The question to be answered is which of 15 films that contain germanium has an ionisation energy of 8.6 eV, within 0.2 eV. The ionisation energy is calculated for one candidate at a time with HSE06 in VASP. Before the values were computed, the structures were relaxed with r2SCAN.

For each candidate, the band gap has been calculated previously. These values are collected in the table.

```
candidate          crystal structure              film  band gap (eV)
HfGeN2O(010)                      Cc            12.3 Å           2.98
AlGeP(11-20)                    P3m1             9.8 Å           0.85
GeSn4Te4Se(11-20)                R3m             8.7 Å           1.06
GeO2(110)                     rutile            15.6 Å           3.35
BaAlGeF(101)                  P4/nmm             3.9 Å           1.31
MgSc2GeO6(010)                P2_1/c             8.0 Å           4.53
ZrGeO4(010)                   P2_1/c             4.7 Å           4.58
Ca2Ge(010)                      Pnma             9.6 Å           0.40
ZnCu2GeSe2S2(110)             Pmn2_1            10.0 Å           2.11
Ag2HgGeSe4(100)                I-42m            14.7 Å           1.13
MgGeP2(010)                   Pna2_1             4.1 Å           2.33
Sc2GeTe4(100)                  I-4m2             5.9 Å           1.42
TiGeO4(100)                    I-4m2             7.4 Å           4.62
ZnGeN2(11-20)                    R3m             6.4 Å           1.82
Si2Ge3Sn(010)                   Imm2  18.2 Å, H-capped           1.07
```

Among films that contain germanium, a larger band gap has mostly been found to go with a higher ionisation energy. The choice of candidates is guided accordingly. Sc2GeTe4(100) is calculated first. The result is 5.3 eV. Since the result falls short of the target, the next candidate should have a larger band gap. MgSc2GeO6(010) is chosen (4.53 eV), and 7.3 eV is obtained. As the result is too low, TiGeO4(100) is taken next, its band gap of 4.62 eV being larger. The calculation gives 8.4 eV. Since the target of 8.6 eV is met within the tolerance, this crystal is taken as the answer.